**Searching among crystals of space group P3m1 that contain selenium for a chosen effective hole mass**

The search here runs through 9 crystals of space group P3m1 that contain selenium, looking for an effective hole mass of 0.181 mₑ within 0.010 mₑ. Each candidate is calculated in turn with PBEsol, using GPAW 26.7.0. Structural relaxation was done beforehand, with PBE. For every candidate, the band gap is known from previous calculations:

| candidate | band gap (eV) |
|---|---|
| GePb2SeS2 | 0.45 |
| ZnCd5SeS5 | 0.60 |
| Mg6TeSe2S3 | 1.26 |
| MgPb2SeS2 | 0.52 |
| MgZn3Se4 | 1.23 |
| MgCd3Te2Se2 | 0.34 |
| ZnCd3Se4 | 0.43 |
| Mg2Cd2TeSe3 | 0.81 |
| GeSn2Te2Se | 0.40 |

Among crystals of space group P3m1 that contain selenium, a larger band gap has mostly gone together with a larger effective hole mass in earlier results, and that pattern guides the search.

To begin, ZnCd5SeS5 is calculated. Its effective hole mass is 0.356 mₑ.

Since the value is above the target, MgCd3Te2Se2 follows, its band gap of 0.34 eV being smaller. It returns 0.177 mₑ.

That matches the target of 0.181 mₑ, so this crystal is the one sought.